The question here is at which shear strain between [0001] and [1-100] the Fermi velocity of Zr (hcp) reaches 3.226 ×10⁵ m/s, within 0.004 ×10⁵ m/s, and calculations with PBE in VASP 6.6.1 are used to answer it. Runs are possible at no settings other than 0, +1.12, +2.25 and +3.38 %, so the question can be answered only to within the spacing of this set.

We begin at 0 %, where the calculation gives 3.258 ×10⁵ m/s. The search began at an end of the available settings, where the result proved too high. With every remaining option on the opposite side, the natural next step was +2.25 %, and it produced 3.198 ×10⁵ m/s. On a linear estimate based on the last two runs the target lies at roughly +1.2 %. Of the settings available, +1.12 % comes closest, and there the result is 3.225 ×10⁵ m/s. The value is within the tolerance, so the search stops at this point.